The task is to identify which of 13 crystals of space group R3m has a Fermi velocity of 2.80 ×10⁵ m/s within 0.09 ×10⁵ m/s. Candidates are calculated one after another with PBEsol, using CP2K. Prior to these calculations, all structures had been relaxed with r2SCAN. The table below summarizes the mean atomic mass of each candidate, which does not need to be calculated.

```
candidate  mean atomic mass (u)
MoSiC2                     37.0
TaMoSiC                    79.2
HfWSiC                    100.6
HfTaSiC                    99.9
HfTiSiC                    66.6
ZrHfSiC                    77.5
NbVSiC                     46.0
TiVSiC                     34.7
Hf2CN                      95.7
ZrTaSiC                    78.1
NbSiC2                     36.3
Hf2PC                     100.0
ZrMoSiC                    56.8
```

The choice of the next candidate was guided by earlier results for crystals of space group R3m, according to which the Fermi velocity mostly rises with the mean atomic mass.

A first calculation is performed for HfWSiC and yields a Fermi velocity of 3.64 ×10⁵ m/s.

A crystal with a lower mean atomic mass is required because the result lies above the target. ZrHfSiC, with a mean atomic mass of 77.5 u, is calculated next and gives 5.75 ×10⁵ m/s.

Contrary to the expected trend, the value for ZrHfSiC lies further from the target. This shows that the mean atomic mass is not the only relevant factor, and further candidates are calculated. With the result above the target, NbSiC2 is selected next for its lower mean atomic mass of 36.3 u. This yields 3.42 ×10⁵ m/s.

As the value exceeds the target, a candidate with a lower mean atomic mass is chosen, namely TiVSiC (34.7 u), which yields 2.79 ×10⁵ m/s.

This is within the tolerance of the target, 2.80 ×10⁵ m/s, and this crystal is therefore identified as the one sought. The search ended after four runs.